**Tuning the biaxial strain in the (0001) plane to reach a chosen density for LiTa2AgO6 (R3)**

Task: find the biaxial strain in the (0001) plane that gave LiTa2AgO6 (R3) a density of 8.139 g/cm³, to within 0.008 g/cm³. The calculations were done with MACE-MPA-0 in MACE. Runs could be carried out only at -1.5, -1, -0.5 and 0 %, so the search was restricted to these settings.

At -0.5 %, the first calculation gave 8.035 g/cm³. The result so far was too low. Since stretching a crystal usually lowers its density, the next run used -1.5 %, which gave 8.135 g/cm³. This was within the tolerance of the target, and the search ended after two runs.